The task was to find which of 10 crystals that contain iron had a density of 11.35 g/cm³, within 0.20 g/cm³. The density was calculated with PBEsol in the unnamed code for one candidate at a time.

For all candidates, the mean atomic mass was available in advance, as listed in the following table.

| candidate | mean atomic mass (u) |
|---|---|
| ZnFe2HgSb4 (P-3m1) | 108.1 |
| Fe3CoAuPd (Amm2) | 88.3 |
| TaNb5Fe7 (R3m) | 79.7 |
| FeCo8Ni3 (P-31m) | 58.6 |
| FeCu3S4 (P-43m) | 46.8 |
| Fe3Au (Cu3Au type) | 91.1 |
| FeNi3B4 (Pm) | 34.4 |
| Fe3CoNiPd (Cm) | 65.3 |
| AlFe6PN2 (I-42m) | 42.1 |
| Fe4Co3Pt (P4/mmm) | 74.4 |

The choice of the next candidate followed earlier results for crystals that contain iron, in which a higher mean atomic mass was mostly accompanied by a higher density.

1. The search began with FeNi3B4. Its density was calculated as 7.34 g/cm³.
2. The result was below the target, and we moved to a higher mean atomic mass with Fe4Co3Pt (74.4 u), which gave 10.57 g/cm³.
3. Drawing a straight line through the last two results gave a mean atomic mass of about 84.1 u for the target. We chose Fe3CoAuPd, whose mean atomic mass of 88.3 u was nearest among those left, and obtained 11.49 g/cm³.

With this result close enough to 11.35 g/cm³, the search among the crystals was complete.